# Search over share of Se replaced by S for a target maximum zone-centre vibration frequency of Ga2TeSe2 (I4_1md)

Target: a maximum zone-centre vibration frequency of 381.7 cm⁻¹ (tolerance 5.0 cm⁻¹) for Ga2TeSe2 (I4_1md), to be reached by adjusting the share of Se replaced by S. Method r2SCAN, code unnamed. No settings other than 0, 25, 50, 75 and 100 % can be run.

A first calculation at 50 % yields 354.4 cm⁻¹.

The value is too low, and a single point gives no direction. A second run at 25 % gives 340.3 cm⁻¹.

From the last two runs, a linear estimate gives roughly 98 %. The closest setting that can be used is 100 %. It yields 384.4 cm⁻¹.

That meets the target of 381.7 cm⁻¹. Search complete.